### Which of the crystals that contain zirconium has the wanted band gap

The question: which of 8 crystals that contain zirconium has a band gap of 1.37 eV, within 0.07 eV? The band gap is calculated with TASK in GPAW, for one candidate at a time. The geometries come from an earlier relaxation with PBE. The known values of mean atomic mass for the candidates are as follows.

```
candidate              mean atomic mass (u)
ZrCoBi (half-Heusler)                   120
ZrCoP (half-Heusler)                     60
Zr2TiSiO8 (Cmm2)                         32
Zr3Sn3N8 (R3)                            53
ZrCoAs (half-Heusler)                    75
Zr2HfTiS8 (I-42m)                        55
Zr2HfTiO8 (I-42m)                        45
ZrCoSb (half-Heusler)                    91
```

We use a rule from earlier results for crystals that contain zirconium. A higher mean atomic mass usually comes with a smaller band gap. This guides the choice. Our first choice is ZrCoAs. The calculation gives 1.51 eV. That is too high. So we pick a crystal with a higher mean atomic mass: ZrCoSb, whose mean atomic mass is 91 u. It gives 1.36 eV. This is the crystal we were looking for.